**Finding the strain along [001] under uniaxial stress at which FeS2 (Pnnm) reaches a set density**

At which strain along [001] under uniaxial stress does the density of FeS2 (Pnnm) reach 5.205 g/cm³, within 0.006 g/cm³? We answer this with PET-OMAD-S+D3(BJ) calculations in UPET. We can only run the calculations at -1.5, 0, +1.5 and +3 %.

First setting: -1.5 %. Result: 5.288 g/cm³. The current value is too high. From physics, stretching a crystal usually lowers its density. That points us to 0 %, and the run gives 5.247 g/cm³. A straight line through the last two runs reaches the target at about +1.5 %. The nearest available setting is +1.5 %, which gives 5.202 g/cm³. This meets the target of 5.205 g/cm³ within the tolerance. The search is complete.